I wanted to know at which strain along [001] under uniaxial stress the volume per atom of Nb5Co4W (P4/mmm) reaches 14.490 Å³, within 0.009 Å³. I answered this with calculations using HSE06 in the unnamed code. I can only run the calculation at the following settings: -0.75, 0, +0.75 and +1.5 %.

I started at 0 %, which gives 14.430 Å³. The current value is too low. From physics, stretching a crystal usually gives it more volume. The next setting is therefore +1.5 %, and there the value is 14.544 Å³. Taking the last two runs and joining them by a straight line gives about +0.79 % for the target. Running +0.75 %, the closest available, gives 14.486 Å³. With this result the search is finished, after three runs in total.